The strain normal to the plane of Ga2PbO4 (Cc) is to reach 0.52 %, within 0.09 %, by a suitable choice of biaxial strain in the (001) plane. Calculations with PBE in VASP find it. The available settings are limited to -1.5, -0.75, +0.75 and +1.5 %.

Run 1, at -1.5 %, gives 1.01 %. Because a crystal that is stretched in a plane usually gets thinner across it, a result that is too high calls for +0.75 % next. It gives -0.45 %. Drawing a straight line through the last two points puts the target near -0.74 %. We run the nearest setting, -0.75 %, and get 0.49 %. This lies within the tolerance, so the search ends after three runs.